We look for a crystal among 10 crystals of space group C2/m whose band gap is 2.44 eV, to within 0.10 eV. Each candidate is calculated in turn with PBE0@PBE, using GPAW 26.7.0. Before these calculations, all structures were relaxed with r2SCAN. The mean atomic mass of each candidate is already known and is listed in the following table.

| candidate | mean atomic mass (u) |
|---|---|
| Zr3Hf2O10 | 52.7 |
| Zn2GeSn2O8 | 43.8 |
| Pb2TeO5 | 77.7 |
| Hf2SiGeO8 | 48.8 |
| HfMoN2O2 | 55.7 |
| CaCd2C3N6 | 32.1 |
| Ge3SnO8 | 38.7 |
| TaNO | 70.3 |
| K2WO4 | 46.6 |
| PbSbS2Br | 94.6 |

The choice of candidates is guided by earlier results for crystals of space group C2/m, in which a higher mean atomic mass mostly came with a smaller band gap.

1. The search begins with Zn2GeSn2O8. Its calculated band gap is 3.71 eV.
2. That is above the target, so we choose HfMoN2O2, whose mean atomic mass of 55.7 u is higher. It gives 2.60 eV.
3. To bring the value down, we go to a higher mean atomic mass. The candidate TaNO, at 70.3 u, gives 4.21 eV.
4. This does not follow the rule of thumb: TaNO takes the result away from the target. Other factors besides the mean atomic mass play a part, and the search goes on. Since the value is too high, the next candidate is PbSbS2Br, with a higher mean atomic mass of 94.6 u. Its result is 2.48 eV.

This crystal therefore meets the requirement, which completes the search.